Dependence of the density of BaSrCu2O4 (Amm2) on the strain along [100] under uniaxial stress

This section determines the strain along [100] under uniaxial stress that brings the density of BaSrCu2O4 (Amm2) to 5.370 g/cm³, to within 0.004 g/cm³, using MACE-MPA-0 as implemented in MACE 0.3.16. Calculations are available only at the settings -1.6, -0.8, 0, +0.8 and +1.6 %.

Starting at 0 %, the calculation produces 5.410 g/cm³. The value so far is too high. Since stretching a crystal usually lowers its density, the next run used +0.8 %, which gave 5.390 g/cm³. The last two results, joined by a straight line, point to about +1.60 %. Since the nearest available setting is +1.6 %, the next run is made there. It gives 5.369 g/cm³. The result falls within the tolerance, which ends the search after three runs.